Using UPET 0.3.1 with PET-OMAD-S, we searched for the pressure that brought the lattice parameter a of Al2SbP (P4/mmm) to 3.807 Å, within a tolerance of 0.004 Å. Only the settings 0, 1.5, 3 and 6 GPa were available for the calculations.

A first calculation was performed at 6 GPa and yielded 3.737 Å. The value obtained so far was too low. Since pressure usually shortens the lattice parameters, the search moved to 1.5 GPa, which gave 3.799 Å. The last step went in the right direction but not far enough, so the next run was made further on, at 0 GPa. It gave 3.820 Å. No available setting met the target. The target of 3.807 Å lay between the results for 0 GPa and 1.5 GPa, which are neighbouring settings, but neither result fell within the tolerance. The closest was 1.5 GPa, with 3.799 Å. Linear interpolation between the two results placed the target at about 0.9 GPa.